Biaxial strain in the (001) plane as a control on the magnetocrystalline anisotropy energy of MnInPd2 (Heusler)

Using LDA in GPAW, we look for the biaxial strain in the (001) plane that brings the magnetocrystalline anisotropy energy of MnInPd2 (Heusler) to 0.0189 meV/atom, within 0.0040 meV/atom. We restrict the search to 0, +1, +2 and +3 %, since these are the only settings at which a run is possible.

We start with 0 % and obtain 0.0000 meV/atom. Our first choice is the setting at one end of the range, and the result is too low. Only one side is left to search. We continue with +2 %, which gives 0.0400 meV/atom.

If we draw a straight line through the last two results, it hits the target near +0.9 %. At +1 %, the nearest setting, we obtain 0.0198 meV/atom. We are now within the tolerance, so no further run is needed. The search takes three runs in total.

For reference, the table sets out all the runs so far, from first to last.

| strain (%) | magnetic anisotropy, positive for an easy axis (meV/atom) |
|---|---|
| 0 | 0.0000 |
| 2 | 0.0400 |
| 1 | 0.0198 |